Calculations with PBEsol in VASP 6.6.1 were used to establish at which thickness of a film with (11-20) faces the mean nearest-neighbour distance of CoAgO2 (R-3m) comes to 1.905 Å, with a tolerance of 0.002 Å. Only the settings 4.3, 5.7, 7.1 and 8.5 Å can be used for the runs.

An initial calculation at 4.3 Å resulted in 1.879 Å. A value that was too low was obtained with the first run, which used an extreme setting. Settings on one side only are left to be tried. 7.1 Å was run next and yielded 1.905 Å. The target of 1.905 Å is thereby met within the tolerance, and the search was stopped.